We search 16 crystals of space group R32 that contain oxygen for a volume per atom of 9.7 Å³ within 0.2 Å³, calculating each candidate separately with MACE-MPA-0 in MACE.

The following table gives the known mean atomic mass for all candidates.

| candidate | mean atomic mass (u) |
|---|---|
| ZrIn2PbO6 | 62.4 |
| Al3InO6 | 29.2 |
| AlGa3O6 | 33.2 |
| LaY3O6 | 50.2 |
| SrZrGa2O6 | 41.4 |
| Hg2GePbO6 | 77.7 |
| CaTiRu2O6 | 38.6 |
| Ta2CuAgO6 | 62.9 |
| LaTiAl2O6 | 33.7 |
| CaSc2ZrO6 | 31.7 |
| ZrGa2PbO6 | 53.4 |
| ZrAl2PbO6 | 44.8 |
| Ba2Sc3Au3O8 | 70.5 |
| YScO3 | 36.4 |
| HfHgO3 | 85.4 |
| CeLu2YO6 | 67.5 |

Earlier results for crystals of space group R32 that contain oxygen show that those with a higher mean atomic mass mostly have a larger volume per atom. This guides the choice among the candidates.

For CaTiRu2O6, the first candidate, the calculation yields 11.1 Å³. That is too high, so the next candidate has a lower mean atomic mass: CaSc2ZrO6, at 31.7 u. It gives 12.6 Å³. The result for CaSc2ZrO6 moves away from the target, against the rule of thumb, so the mean atomic mass is not all that counts. Since the value is too high, we move to a lower mean atomic mass and calculate Al3InO6 (29.2 u), which yields 9.8 Å³. This crystal meets the target, and the search ends.